For NaLi3H4 (Pmmm), we search for the biaxial strain in the (100) plane that gives a mean nearest-neighbour distance of 2.055 Å, with a tolerance of 0.002 Å. The calculations use PBEsol in GPAW. The available settings are -1.5, -0.75, 0, +0.75 and +1.5 %. Nothing in between can be computed.

The first run, at 0 %, gives 2.048 Å. We know that stretching a crystal usually moves its atoms apart. With the current value too low, that points towards +0.75 %, and the run there gives 2.056 Å. This value is close enough to the target, and we stop after two runs. For the record, interpolation between runs gives about +0.656 % for exactly 2.055 Å.